The task: find the biaxial strain in its plane that gives Zr2SeS3 (single layer) a mean nearest-neighbour distance of 2.5830 Å, within 0.0009 Å. We calculate with PET-OMat-S+D3(BJ) in UPET. Only a fixed set of settings is available: -0.8, 0, +0.8 and +1.6 %.

We begin with 0 %. This gives 2.5884 Å. Our current result is too high. Because stretching a crystal usually moves its atoms apart, we choose -0.8 % next. That run gives 2.5826 Å. This is close enough. We end the search here. Between the runs, exactly 2.5830 Å lies at about -0.745 %.